Using UPET with PET-OMAD-S, a series of runs is made to locate the strain along [100] under uniaxial stress at which the volume per atom of AlGa2InSb4 (Pmm2) matches 30.073 Å³ to within 0.010 Å³. The available runs are restricted to -1.5, -1, -0.5 and 0 %.

The search begins at 0 %, where the value is 30.117 Å³. The value so far is too high. Since stretching a crystal usually gives it more volume, the next setting lies on the side this indicates, and -0.5 % gives 30.045 Å³. Between the adjacent settings -0.5 % and 0 % the result crosses 30.073 Å³, but neither result is within tolerance, so no available setting qualifies. The closest is -0.5 % (30.045 Å³). Interpolating linearly between them gives an estimate of about -0.31 %.